Among 10 crystals that contain silicon, we look for a minimum direct gap of 1.3 eV, allowing a tolerance of 0.2 eV. The minimum direct gap is computed with LDA in VASP, one candidate at a time.

As a starting point, the table below gives the formation energy of each candidate, taken from earlier calculations.

```
candidate   structure  formation energy (eV/atom)
Hf2SiGeO8        C2/m                       -3.17
Si2GeN4           R3m                       -1.04
Si14GeSn        P-42m                        0.04
Si3Ge3N8           Pm                       -0.90
ZrHfSiGeO8      I-4m2                       -3.29
Si5Sn           I-4m2                        0.10
SiTeO4           Cmmm                       -1.93
SiGeSn2N4      Pmc2_1                       -0.49
SiSnPbO6           P2                       -1.73
HfSiGeO6           P2                       -2.84
```

For crystals that contain silicon, earlier results indicate that the minimum direct gap is mostly smaller when the formation energy is higher. The search makes use of this.

The search begins with SiSnPbO6. Its minimum direct gap is 1.6 eV. This is too high, so a crystal with a higher formation energy comes next: Si2GeN4, whose formation energy is -1.04 eV/atom. It gives 2.6 eV. Contrary to the rule of thumb, Si2GeN4 takes the result further from the target. The formation energy evidently does not decide alone, and we continue. Since the result is too high, the next candidate should have a higher formation energy. We choose Si14GeSn, with 0.04 eV/atom, and obtain 0.2 eV. A straight line through the last two results puts the target at a formation energy of about -0.46 eV/atom. Of the crystals left, SiGeSn2N4 comes nearest, with -0.49 eV/atom, and gives 1.2 eV. The result for SiGeSn2N4, 1.2 eV, is within the tolerance, which completes the search after four runs.